Candidate selection for a required volume per atom among crystals that contain sulfur

This memo sets out a search among 11 crystals that contain sulfur for a volume per atom of 17.92 Å³ within 0.30 Å³, calculating one candidate at a time with PBEsol in SIESTA. For guidance, the mean atomic mass of each candidate, already known, is tabulated below.

```json
[
  {"candidate": "ScPb2AsS6", "structure": "Fm-3m", "mean atomic mass (u)": 72.66},
  {"candidate": "SnTeS", "structure": "F-43m", "mean atomic mass (u)": 92.79},
  {"candidate": "HfTiS4", "structure": "R-3m", "mean atomic mass (u)": 59.10},
  {"candidate": "Cu3PS4", "structure": "Pmn2_1", "mean atomic mass (u)": 43.73},
  {"candidate": "ScGaSeS2", "structure": "P2/m", "mean atomic mass (u)": 51.55},
  {"candidate": "CdCoSb2S2", "structure": "Pm", "mean atomic mass (u)": 79.83},
  {"candidate": "Na2LiSc3S6", "structure": "P2/m", "mean atomic mass (u)": 31.68},
  {"candidate": "Cd2SeS", "structure": "R-3m", "mean atomic mass (u)": 83.96},
  {"candidate": "Cu2SeS", "structure": "P3m1", "mean atomic mass (u)": 59.53},
  {"candidate": "RuS2", "structure": "Pa-3", "mean atomic mass (u)": 55.06},
  {"candidate": "TiS", "structure": "NiAs type", "mean atomic mass (u)": 39.96}
]
```

For crystals that contain sulfur, previous results indicate that the volume per atom is mostly larger where the mean atomic mass is higher. The choice of the next candidate follows this trend.

1. We began with ScPb2AsS6, which gives 22.52 Å³.
2. Being too high, this points towards a lower mean atomic mass. The candidate ScGaSeS2, with a mean atomic mass of 51.55 u, gives 21.65 Å³.
3. Since the value is too high, the search moves to a lower mean atomic mass and takes Na2LiSc3S6 (31.68 u), which yields 17.90 Å³.

That matches the target of 17.92 Å³, so this is the crystal being looked for.